## Finding the biaxial strain in the (0001) plane that gives BeTe (wurtzite) a chosen mean nearest-neighbour distance

The question here is at which biaxial strain in the (0001) plane the mean nearest-neighbour distance of BeTe (wurtzite) reaches 2.388 Å, within 0.002 Å. We answer it with PBEsol calculations in the unnamed plane-wave code. Keep in mind that runs are possible only at -2.25, -1.5, -0.75 and 0 %, and at no other setting.

Starting at 0 %, we get 2.424 Å.

The value so far is too high. We know that stretching a crystal usually moves its atoms apart, so the next setting should be on the side this points to. That is -0.75 %, and it gives 2.411 Å.

A straight line through the two most recent points crosses the target at about -2.08 %. Running at the nearest setting, -2.25 %, gives 2.388 Å.

This is close enough to 2.388 Å, and we can stop after three runs.